Worked exercise: searching crystals that contain oxygen for a given minimum direct gap

The task is to find, among 13 crystals that contain oxygen, one whose minimum direct gap is 3.123 eV to within 0.200 eV. Each candidate is calculated in turn with PBEsol+D3(BJ) in GPAW 26.7.0. Before these calculations, the structures were relaxed with a different method, PBEsol. The table below lists the candidates with their mean atomic mass, which is already known.

```
candidate	mean atomic mass (u)
Ba4Bi2O (I4/mmm)	140
CaSO4 (I4_1/a)	23
AlGaO3 (R-3c)	29
LiP2HO6 (R32)	17
Si2GeO6 (C2)	25
BeO (P4_2/mnm)	13
Cu2O (Pn-3m)	48
SiO2 (P3_221)	20
MgZn3O4 (P3m1)	36
GaAgO2 (P6_3/mmc)	52
RbAgO (P4/nmm)	70
MgZn2CdO4 (P3m1)	41
AlAgO2 (P6_3/mmc)	42
```

Among crystals that contain oxygen, a higher mean atomic mass mostly goes with a smaller minimum direct gap, according to earlier results. This helps us choose the next candidate. A calculation for Ba4Bi2O comes first and yields 0.467 eV. The result is below the target. The next candidate should have a lower mean atomic mass, so we take RbAgO (70 u) and obtain 0.718 eV. This is too low, so we turn to a crystal with a lower mean atomic mass: MgZn3O4, with 36 u. It gives 1.089 eV. The value falls short, which points to a crystal with a lower mean atomic mass. For BeO (mean atomic mass 13 u) the calculation yields 7.144 eV. From a straight line through the last two results we estimate a mean atomic mass of 28 u. The nearest candidate left is AlGaO3, with 29 u, giving 3.028 eV. That matches the target of 3.123 eV, and the search is complete.